## Finding a crystal with a chosen ionisation energy among films with (0001) faces that contain antimony

Candidates are calculated one after another until one has an ionisation energy of 3.911 eV, within 0.090 eV. The pool holds 9 films with (0001) faces that contain antimony. The method is PBEsol in VASP.

The table below lists one value per candidate. That value is the mean nearest-neighbour distance, taken from earlier calculations.

| candidate | crystal structure | film | mean nearest-neighbour distance (Å) |
|---|---|---|---|
| CaZn2Sb2(0001) | – | 8 Å, Zn at the surface | 2.813 |
| Na3Sb(0001) | P6_3/mmc | 9.5 Å | 3.082 |
| K3Sb(0001) | P6_3/mmc | 21.4 Å | 3.517 |
| YbMg2Sb2(0001) | P-3m1 | 7.4 Å | 2.844 |
| Sb(0001) | R-3m | 3.7 Å | 2.938 |
| CaPb2Sb2(0001) | – | 8 Å, Pb at the surface | 3.096 |
| CaMg2Sb2(0001) | – | 8 Å, Mg at the surface | 2.856 |
| CaCd2Sb2(0001) | – | 8 Å, Cd at the surface | 2.845 |
| Si15Sb2N18(0001) | – | 7 Å, Sb at the surface | 1.794 |

Among films with (0001) faces that contain antimony, a larger mean nearest-neighbour distance mostly goes with a lower ionisation energy. This rule comes from earlier results. It is used to pick the next candidate.

The first candidate is CaPb2Sb2(0001). Its ionisation energy comes out as 3.240 eV.

This is below the target. The next candidate should have a smaller mean nearest-neighbour distance. The choice is YbMg2Sb2(0001) (2.844 Å), which gives 3.954 eV.

This crystal is the one that was looked for.